We want to find the strain along [100] under uniaxial stress at which AlGaSbAs (Pmm2) has a volume per atom of 26.771 Å³, give or take 0.030 Å³. To get there we run MACE-MPA-0 calculations in MACE. Keep in mind that runs are possible only at -2, -1, 0, +1 and +2 %, and at no other setting.

First we try 0 %. The result is 26.540 Å³.

The value so far is too low. We know that stretching a crystal usually gives it more volume, so the next setting should be on the side this points to. That is +1 %, and it gives 26.665 Å³.

If we draw a straight line through the last two points, it hits the target near +1.8 %. So we run at +2 %, the closest available setting, and get 26.783 Å³.

This is close enough to 26.771 Å³, and we can stop after three runs.